# The mean nearest-neighbour distance of V (bcc) as a function of share of V replaced by Cr: locating a target value

At what share of V replaced by Cr does the mean nearest-neighbour distance of V (bcc) reach 2.562 Å, to within 0.005 Å? We answer this with AM05 calculations in VASP. Calculations are available only at 0, 25, 50 and 75 %, so the answer has to be one of these settings.

At 50 %, the starting point, the result is 2.489 Å.
Too low so far. Since one run alone does not show which way to go, a second one follows at 25 %, yielding 2.524 Å.
That was in the right direction but fell short, so the next run is at 0 %, further along, which gives 2.562 Å.
That is close enough to 2.562 Å, and the search stops after three runs.